The study seeks the biaxial strain in the (0001) plane at which Al3Pt2 (P-3m1) has a density of 9.37 g/cm³, within 0.04 g/cm³. We run MEAM in LAMMPS to find it. Runs are available at -3, -1.5, 0, +1.5 and +3 % and at no other setting.

At 0 %, the first calculation yields 9.64 g/cm³. The value so far is too high. Since stretching a crystal usually lowers its density, the search moves to +3 %, which gives 9.25 g/cm³. Drawing a straight line through the last two results places the target near +2.1 %. We take +1.5 %, the nearest setting we can use, and obtain 9.45 g/cm³. No available setting meets the tolerance. The neighbouring settings +1.5 % and +3 % bracket the target of 9.37 g/cm³, yet both miss it. Of the two, +1.5 % comes closest at 9.45 g/cm³. Linear interpolation places the target at about +2.1 %.